The question here is which of 12 crystals of space group P4_2/mnm has a maximum zone-centre phonon frequency without LO shift of 323 cm⁻¹, to within 20 cm⁻¹. I calculated the maximum zone-centre phonon frequency without LO shift of the candidates one after another with r2SCAN, using the unnamed plane-wave code. The mean nearest-neighbour distance of every candidate is known from earlier calculations and is given in the following table.

```
candidate  mean nearest-neighbour distance (Å)
VO2                                       1.91
Ga3Ru                                     2.45
NbO2                                      2.01
HfO2                                      2.09
In2MoO6                                   1.97
ZrO2                                      2.10
ZnF2                                      2.02
ZnSe                                      2.43
MgSe                                      2.55
Ga2MoO6                                   1.92
WO2                                       1.96
Al2MoO6                                   1.89
```

I chose candidates using a trend seen in earlier results for crystals of space group P4_2/mnm: those with a larger mean nearest-neighbour distance mostly have a lower maximum zone-centre phonon frequency without LO shift.

The search opened with In2MoO6, which yielded 811 cm⁻¹. This is too high, so I turned to a crystal with a larger mean nearest-neighbour distance: Ga3Ru, whose mean nearest-neighbour distance is 2.45 Å. It gave 315 cm⁻¹. This crystal is therefore the one I was looking for.